Biaxial strain in the (0001) plane required for a target density in MgZnO2 (P3m1)

For MgZnO2 (P3m1), the biaxial strain in the (0001) plane that gives a density of 4.265 g/cm³ within 0.006 g/cm³ is determined with PET-MAD-S 1.6, using UPET. Only the settings -0.8, 0, +0.8 and +1.6 % are available for runs.

A value of 4.277 g/cm³ results from the initial run at 0 %. The value obtained so far is too high. Since stretching a crystal usually lowers its density, +1.6 % was run next, and 4.227 g/cm³ was obtained.

The results at 0 % and +1.6 % bracket the target. A run at +0.8 % is therefore made and yields 4.249 g/cm³. 4.265 g/cm³ is bracketed by the results for 0 % and +0.8 %, two neighbouring settings, but neither result is within the tolerance, so no setting is found. The nearest result, 4.277 g/cm³, was obtained for 0 %. Interpolation along a straight line between the two gives about +0.34 %.

The table below lists every run described above, in the order performed.

| strain (%) | density (g/cm³) |
|---|---|
| 0 | 4.277 |
| 1.6 | 4.227 |
| 0.8 | 4.249 |